Finding which of the 12 crystals of space group P4/mmm has a longitudinal speed of sound of 5.83 km/s, within 0.10 km/s, meant calculating the candidates one after the other, which I did with MACE-MPA-0 in MACE. For each candidate, the volume per atom is known from earlier calculations. Here they are:

| candidate | volume per atom (Å³) |
|---|---|
| Mg5HgO6 | 10.869 |
| ZnNiRu2 | 13.062 |
| BaHf2SnO6 | 14.570 |
| Sr2HfTaO6 | 13.784 |
| BaCdO2 | 18.000 |
| Co2NiRu | 11.768 |
| Sr3Hf2TaO9 | 13.931 |
| SrCaSn2O6 | 13.668 |
| Ni3IrSi8 | 13.989 |
| Sr2TiPbO6 | 13.997 |
| KYNb2O6 | 13.242 |
| Li6BiAs | 16.592 |

In earlier results for crystals of space group P4/mmm, the ones with a larger volume per atom mostly have a lower longitudinal speed of sound, so I picked candidates with that in mind. For Sr2HfTaO6, the first one I calculated, the result was 5.94 km/s. Being too high, the result pointed to a crystal with a larger volume per atom. That was Sr2TiPbO6, at 13.997 Å³, with a result of 6.09 km/s. The result for Sr2TiPbO6 moved away from the target, against the rule of thumb, so the volume per atom is clearly not all that counts. I carried on with the search from there. To bring the value down, the next candidate needed a larger volume per atom, so I took BaHf2SnO6 (14.570 Å³), which gave 5.79 km/s. That makes this crystal the one being looked for, and the search stops here.